The density of FeNi4Pt2 (R-3m) depends on the biaxial strain in the (0001) plane. Using PET-OMat-S in UPET, we search for the setting that brings it to 13.09 g/cm³, within 0.03 g/cm³. Only the settings -2.4, -1.6, -0.8 and 0 % can be used in the calculations.

At -2.4 %, the calculation yields 13.44 g/cm³. Because the current value is too high and stretching a crystal usually lowers its density, the setting is moved accordingly. The run at -1.6 % gives 13.29 g/cm³. According to a straight line through the last two points, the target lies at roughly -0.53 %. At -0.8 %, the nearest available setting, the value is 13.14 g/cm³. The value moved toward the target without reaching it. Continuing in the same direction, 0 % gives 13.00 g/cm³. The results for the neighbouring settings -0.8 % and 0 % enclose the target of 13.09 g/cm³, but both miss the tolerance. Of the two, -0.8 % is closer, at 13.14 g/cm³. A linear fit between them suggests that the target would be met at about -0.51 %.